Among 9 sheets that contain sulfur, the search looks for an electron affinity of 3.9 eV, within 0.1 eV. Each candidate is calculated in turn with r2SCAN+D3(BJ) in the unnamed code.

Candidates and their band gap, known from earlier calculations:

| candidate | form | band gap (eV) |
|---|---|---|
| Cu2SO4 | 3 layers | 1.79 |
| Au2SO4 | single layer | 2.11 |
| WMoTe2S2 | 2 layers | 1.02 |
| HfSn3S8 | 2 layers | 1.24 |
| Ga4SeS5 | single layer | 2.47 |
| ZrHfSn2S8 | single layer | 1.67 |
| ZrHf2Te2S4 | single layer | 0.83 |
| GeSnS4 | single layer | 1.73 |
| InSbS | 2 layers | 1.81 |

Earlier results for sheets that contain sulfur show that those with a larger band gap mostly have a smaller electron affinity. This guides the choice here. For Ga4SeS5, the first candidate, the result is 3.6 eV. Too low, so next is Au2SO4, with its smaller band gap (2.11 eV). It comes out at 3.9 eV. This crystal is the one looked for, found after two runs.